## The effective electron mass of crystals that contain magnesium: a screening study

Which of 13 crystals that contain magnesium has an effective electron mass of 0.113 mₑ, within 0.010 mₑ? The effective electron mass is calculated with PBE+D3 in SIESTA 5.4.2, one candidate at a time.

The minimum direct gap of each candidate is known from earlier calculations and is listed below.

| candidate | minimum direct gap (eV) |
|---|---|
| Mg2SiGeN4 (Pc) | 3.515 |
| MgZnO2 (R-3m) | 2.899 |
| MgHgS2 (P-4m2) | 1.346 |
| Mg4CBr4 (I4/mmm) | 1.030 |
| MgHgS2 (R3m) | 0.932 |
| MgZnCd2Se4 (P222_1) | 1.310 |
| MgZn2PbTe4 (P-4m2) | 1.573 |
| Mg3AsP (Pmm2) | 1.222 |
| MgZnPF (P-6m2) | 0.324 |
| Mg2HgS3 (P6_3mc) | 1.402 |
| MgHgBr4 (P-4m2) | 2.210 |
| MgZnF4 (I4_1/amd) | 4.636 |
| Mg2CdHg2S5 (I-4m2) | 1.117 |

Among crystals that contain magnesium, those with a larger minimum direct gap have mostly had a larger effective electron mass in earlier results, and the search uses this as a guide.

1. The calculation for Mg3AsP, chosen first, gives an effective electron mass of 0.156 mₑ.
2. With the result too high, the search turns to a smaller minimum direct gap. Mg4CBr4, with 1.030 eV, gives 0.135 mₑ.
3. Since the value exceeds the target, a crystal with a smaller minimum direct gap is chosen next. This is MgHgS2 (R3m), at 0.932 eV, which gives 0.117 mₑ.

The result agrees with the target of 0.113 mₑ within the tolerance. The search ends with this crystal.